At which strain along [001] under uniaxial stress does the mean nearest-neighbour distance of ZrS2 (P2_1/c) reach 2.5273 Å, within 0.0004 Å? To answer this, we ran GFN1-xTB calculations in tblite 0.8.0. Runs exist for -0.75, 0, +0.75 and +1.5 % and for no other settings.

A first calculation at 0 % comes out at 2.5241 Å. This is too low. A single run can't tell us which way to move, so the next run is at +0.75 %, giving 2.5215 Å. The last two points, joined by a straight line, hit the target at about −0.92 %. At −0.75 %, the nearest setting on offer, the result is 2.5274 Å. It is within the tolerance, so the search is done after three runs.